Which pressure gives HfTiO4 (P-4m2) a band gap of 3.97 eV? A deviation of up to 0.01 eV is accepted. The band gap is calculated with HSE06 in VASP. The geometries come from an earlier relaxation with r2SCAN. Runs are possible only at 0, 3, 6, 9 and 12 GPa.

The first run, at 0 GPa, gives 3.88 eV. The value from the first run is too low. That run used an extreme setting, so every remaining setting lies on one side. We try 3 GPa next and get 3.90 eV. A straight line through the last two results points to 13.5 GPa. The nearest setting we can use is 12 GPa. It gives 3.97 eV. This is within the tolerance. The search ends.